We seek the biaxial strain in the (001) plane at which Zn3CdTe4 (Cm) has a mean nearest-neighbour distance of 2.6363 Å, to within 0.0010 Å. The mean nearest-neighbour distance is calculated with PBEsol using GPAW. Consider only -2.25, -1.5, -0.75 and 0 %, since runs at any other setting are not possible here.

Start with -1.5 %. The result is 2.6256 Å.

The current result is too low. It is known that stretching a crystal usually moves its atoms apart. The search therefore moves to -0.75 %, which gives 2.6325 Å.

From the last two runs, a linear estimate gives -0.34 %. The run at the nearest setting, 0 %, yields 2.6397 Å.

The search ends without a setting that meets the target 2.6363 Å. The results for the neighbouring settings -0.75 % and 0 % bracket it, yet both lie outside the tolerance. Setting 0 % comes closest, with 2.6397 Å. By linear interpolation, the target would be reached at about -0.35 %.